**Which of the crystals of space group C2/m comes closest to the wanted minimum direct gap**

This page tracks a search through 13 crystals of space group C2/m for a minimum direct gap of 0.57 eV within 0.04 eV, with each candidate calculated separately in the unnamed code at the rVV10 level. For each candidate, the volume per atom is known from earlier work, and the table below summarises it.

| candidate | volume per atom (Å³) |
|---|---|
| ThTe2I2 | 40.32 |
| BiI | 41.23 |
| W2TeSe3 | 22.80 |
| Ge3As2P | 23.74 |
| NiPS3 | 18.91 |
| RuC3Br2O3 | 19.26 |
| GaTe | 31.36 |
| GeSnBi4S8 | 25.88 |
| BSbN2 | 14.11 |
| FePS3 | 19.62 |
| PS2 | 21.02 |
| WMoTe3S | 24.52 |
| H4C9N2O | 9.59 |

The choice is guided by a pattern seen in earlier results for crystals of space group C2/m: a larger volume per atom mostly comes with a smaller minimum direct gap.

A first calculation for BiI gives a minimum direct gap of 0.42 eV. Below target. The next choice is ThTe2I2, with a smaller volume per atom of 40.32 Å³. Its result is 0.59 eV. That matches the target of 0.57 eV closely enough, and this crystal is the one the search was after.